Using PW91 in SIESTA, we calculate the formation energy of 11 crystals of space group Cm, one at a time, until we find one at -0.460 eV/atom within 0.070 eV/atom. For each candidate, the volume per atom is already known from earlier calculations. The values are collected in the following table.

```
candidate,volume per atom (Å³)
ScGa3O6,11.628
Zr4Si5Ge3,17.642
Zr3HfTi2N4,13.556
Zr2SiGe3,18.299
Zn3CdO4,13.429
ScAl3O6,10.554
BaPbSO5,17.511
ScIn3O6,13.534
Al4Ga2As5P,23.386
Ti3VC2N2,9.676
ZnBe2Cd4HgSe8,25.688
```

Among crystals of space group Cm, a larger volume per atom usually goes with a higher formation energy, according to earlier results. This helps us decide which candidate to try next. First up is Ti3VC2N2. Its formation energy is -1.363 eV/atom. The result is below the target. We therefore move to a larger volume per atom and try Zr3HfTi2N4 (13.556 Å³), which gives -1.540 eV/atom. The result for Zr3HfTi2N4 moved away from the target, against the rule of thumb, so volume per atom is not all that matters. The search goes on. We are too low, which points to a crystal with a larger volume per atom. With 18.299 Å³, Zr2SiGe3 fits, and it gives -0.590 eV/atom. Too low. The next candidate should have a larger volume per atom, so we pick Al4Ga2As5P, with 23.386 Å³, and get -0.498 eV/atom. With that, this crystal meets the target of -0.460 eV/atom, and no further candidates need checking.